For WMoO6 (P2_1/m), we vary the pressure and calculate the lattice parameter c with PBE in GPAW until it meets 6.709 Å, within 0.010 Å. Our setup supports runs at 0, 4, 8 and 12 GPa only.

The first run, at 12 GPa, gives 6.517 Å. Because pressure usually shortens the lattice parameters, a result that is too low points to 4 GPa as the next setting. That run gives 6.621 Å. A straight line through the two latest results meets the target near -2.8 GPa, so the next run uses 0 GPa and returns 6.710 Å. The target of 6.709 Å is met within the tolerance, so no further run is needed.